For AlInCdO4 (R3m), we seek the shear strain between [11-20] and [0001] at which the minimum direct gap equals 2.58 eV within 0.01 eV, using mBJ calculations in VASP. Before these calculations, all structures were relaxed with PBE. For reference, the available settings are 0, +2.25, +4.5 and +6.75 %, and no others.

The first run, at 0 %, gives 2.63 eV. A value above the target at the outermost setting leaves settings on one side only. The next, +2.25 %, yields 2.62 eV.

That was a step in the right direction, though too short. At +4.5 %, further along, the result is 2.58 eV. That is close enough to the target of 2.58 eV, and the search stops here.